To find the biaxial strain in the (0001) plane that gives La2MgSiO6 (R-3) a band gap of 3.84 eV (within 0.02 eV), I ran a series of vdW-DF3-opt1 calculations in Quantum ESPRESSO 7.5. For the structures themselves, a relaxation with HSE06 was done first, and these calculations start from it. The set of settings is fixed at -3.6, -2.4, -1.2 and 0 %, and runs outside that set are not possible.

I started at 0 %, which gives 4.09 eV. At an end of the range, the first value was too high. There is nothing further out to try, so the search steps inward to -2.4 %, where the value is 3.85 eV. That counts as a match for the target, and the search is finished after two runs.